# Identifying a crystal with a given formation energy among crystals of space group Pm

The aim was to find, among 12 crystals of space group Pm, a crystal whose formation energy equals -2.6192 eV/atom to within 0.1000 eV/atom. Each candidate was calculated in turn using MACE-MPA-0 in MACE.

The mean nearest-neighbour distance of each candidate, as obtained in earlier calculations, appears in the table below.

| candidate | mean nearest-neighbour distance (Å) |
|---|---|
| Li4Mg2SiGeO8 | 1.8183 |
| Si5Ge5C2 | 2.1904 |
| Zr3Si3N8 | 1.8351 |
| CoNi3SiGe3 | 2.3334 |
| Mg2ZnCuO4 | 1.9571 |
| Au3Pd5Sn8 | 2.7725 |
| Al2In2CdHgO8 | 2.0201 |
| Ni6PtIrSi8 | 2.3101 |
| Ta2AlCN2 | 2.0863 |
| Co3IrSi4 | 2.3036 |
| Ge6SnC | 2.2543 |
| Na2TaNbO6 | 2.0498 |

The selection relied on a trend seen in earlier results for crystals of space group Pm, in which a larger mean nearest-neighbour distance usually accompanies a higher formation energy.

The first candidate, Ni6PtIrSi8, gave a formation energy of -0.5462 eV/atom.

The result lies above the target. The next candidate, Li4Mg2SiGeO8, has a smaller mean nearest-neighbour distance (1.8183 Å) and gave -2.5238 eV/atom.

As the value lies within the tolerance, this is the crystal sought, found after two runs.